This search finds the biaxial strain in the (100) plane for which the mean nearest-neighbour distance of NiB (Cmcm) equals 1.918 Å within 0.002 Å. Calculations: r2SCAN, the unnamed code. The search is limited to -2.4, -1.6, -0.8 and 0 %. Runs at other settings are not possible.

We start at 0 %. The result is 1.934 Å.

The current value is too high, and stretching a crystal usually moves its atoms apart. We therefore try -1.6 % and get 1.903 Å.

A straight line through the last two runs reaches the target near -0.83 %. The closest available setting is -0.8 %, which gives 1.918 Å.

This meets the target: -0.8 % gives 1.918 Å. The search took three runs.